The goal is a volume per atom of 14.498 Å³ for GaIn3N4 (Cm), with a tolerance of 0.200 Å³. We vary the share of In replaced by Al and calculate each case with PET-OMAD-S in UPET. The available settings are limited to 0, 33.3, 66.7 and 100 %. Other settings cannot be computed.

At 100 %, the starting point, the value comes out as 10.699 Å³. The opening run, at one extreme of the settings, fell short of the target. Because of this, only settings on one side are left. We try 66.7 % next and obtain 11.883 Å³. The change helped, yet the target is still ahead. The next run, at 33.3 %, yields 13.087 Å³. The last step went the right way but not far enough. The next run goes further, to 0 %, and gives 14.437 Å³. That value is near enough to the target, so we stop after four runs.

For reference, all of these runs are collected in the table that follows. They appear in the order in which they were carried out.

```
share replaced (%)  volume per atom (Å³)
100                               10.699
66.7                              11.883
33.3                              13.087
0                                 14.437
```